Tuning the volume per atom of ScInCu2O4 (P-3m1) by biaxial strain in the (11-20) plane

The question is at which biaxial strain in the (11-20) plane the volume per atom of ScInCu2O4 (P-3m1) reaches 13.569 Å³, within 0.020 Å³. It is answered by calculations with PBE in VASP. At settings other than -0.75, 0, +0.75 and +1.5 %, no runs could be done.

At 0 %, the first calculation yields 13.673 Å³.

It is known that stretching a crystal usually gives it more volume. With the current value too high, the search therefore moves to -0.75 %, where the result is 13.561 Å³. This lies within the tolerance, and the search ends after two runs.